Which of 14 crystals of space group I-4 has a minimum direct gap of 1.0 eV, within 0.1 eV? To find out, the minimum direct gap is calculated with PBE+D3(BJ) in GPAW 26.7.0, one candidate at a time. The crystal structures used here had previously been brought to equilibrium with PBEsol.

The following table gives the known mean atomic mass for every candidate.

```json
[
  {"candidate": "ZnGa2Se4", "mean atomic mass (u)": 74.39},
  {"candidate": "GaCu2BS4", "mean atomic mass (u)": 41.98},
  {"candidate": "SiGeSn2O8", "mean atomic mass (u)": 38.84},
  {"candidate": "Ga2CdSe4", "mean atomic mass (u)": 81.11},
  {"candidate": "CdHgSnSe4", "mean atomic mass (u)": 106.80},
  {"candidate": "CdHgSnTe4", "mean atomic mass (u)": 134.59},
  {"candidate": "Ga2HgS4", "mean atomic mass (u)": 66.90},
  {"candidate": "CdHgSnS4", "mean atomic mass (u)": 79.99},
  {"candidate": "GeSnSe4", "mean atomic mass (u)": 84.54},
  {"candidate": "Ga2HgSe4", "mean atomic mass (u)": 93.70},
  {"candidate": "Ag2HgI4", "mean atomic mass (u)": 131.99},
  {"candidate": "Al5AsP4", "mean atomic mass (u)": 33.37},
  {"candidate": "GaInCu2S4", "mean atomic mass (u)": 54.98},
  {"candidate": "AlGaCu2S4", "mean atomic mass (u)": 44.00}
]
```

For crystals of space group I-4, previous calculations show that those with a higher mean atomic mass usually have a smaller minimum direct gap, and the search makes use of this trend.

To start with, GaCu2BS4 is calculated and gives 1.8 eV. Being too high, the result points towards a higher mean atomic mass, so Ga2HgSe4 is tried next. Its mean atomic mass is 93.70 u, and it yields 1.1 eV. With that, the target of 1.0 eV is met within the tolerance, and the search has found its crystal after two runs.